The question addressed is at which biaxial strain in the (0001) plane the mean nearest-neighbour distance of Cd4Te2SeS (R3m) comes to 2.7267 Å, within 0.0010 Å. It is answered with PBE calculations in VASP. Runs are possible only at the following settings: 0, +1.5, +3 and +4.5 %.

The initial calculation is performed at 0 % and yields 2.7022 Å.

Because stretching a crystal usually moves its atoms apart, and the value so far is too low, the search was moved to +1.5 %. A value of 2.7130 Å was found.

A straight line through the last two runs reaches the target at about +3.4 %. The nearest available setting, +3 %, gives 2.7238 Å.

Since the target was approached but not reached, the next run is made further on, at +4.5 %, giving 2.7310 Å.

2.7267 Å is bracketed by the results for +3 % and +4.5 %, two neighbouring settings, but neither result is within the tolerance, so no setting is found. The nearest result, 2.7238 Å, was obtained for +3 %. Interpolation along a straight line between the two gives about +3.6 %.